## Adjusting biaxial strain in the (001) plane to reach a chosen in-plane stress in Ti2AlCu (P4/mmm)

The task was to determine at which biaxial strain in the (001) plane Ti2AlCu (P4/mmm) has an in-plane stress of 0.7 GPa to within 0.1 GPa. I answered it with PBEsol runs in GPAW. The available settings are limited to -1, -0.5, +0.5 and +1 %, and I have no runs at any other value.

The first run, at -0.5 %, gave -0.7 GPa. The value so far is too low. Since more stretching needs more tensile stress, I moved to +1 %, which gave 1.3 GPa. From a straight line through the last two runs I expected the target near +0.55 %. The run at +0.5 %, the nearest setting, gave 0.7 GPa. The result lies within the tolerance of the target, so no further runs are needed.

All of the runs above are summarized in the following table, in chronological order.

```
strain (%)  in-plane stress (GPa)
-0.5                         -0.7
1                             1.3
0.5                           0.7
```